### Screening crystals that contain aluminium by band gap

13 crystals that contain aluminium are candidates. Target band gap: 3.477 eV, within 0.100 eV. Each is calculated in turn with PBEsol in Quantum ESPRESSO. The mean nearest-neighbour distance of each candidate is known from earlier calculations.

| candidate | structure | mean nearest-neighbour distance (Å) |
|---|---|---|
| Ti2AlBiO6 | R3 | 1.97 |
| SrZrAl2O6 | R32 | 1.96 |
| Al3BP2N2 | P-4m2 | 1.95 |
| TaAlFe2 | Heusler | 2.53 |
| YAl2CNO | R-3m | 1.99 |
| ScAlGa2N4 | P-42m | 1.94 |
| ZrAl2PbO6 | I-42m | 1.99 |
| HfNbAlC | P-3m1 | 2.37 |
| Al3InAs3N | Cm | 2.16 |
| Ba3Al2Pb2 | Immm | 3.09 |
| AlAs | rock salt | 2.63 |
| Al4CuRh5 | P4/mmm | 2.54 |
| Al4Ga3InO12 | R3 | 1.90 |

The choice is guided by earlier results for crystals that contain aluminium: where the mean nearest-neighbour distance is larger, the band gap is mostly smaller. Al3InAs3N first: 0.429 eV. The result is too low, so Al4Ga3InO12 follows, its mean nearest-neighbour distance smaller at 1.90 Å. Result 3.446 eV. This crystal lies within tolerance of the target, and the search is complete.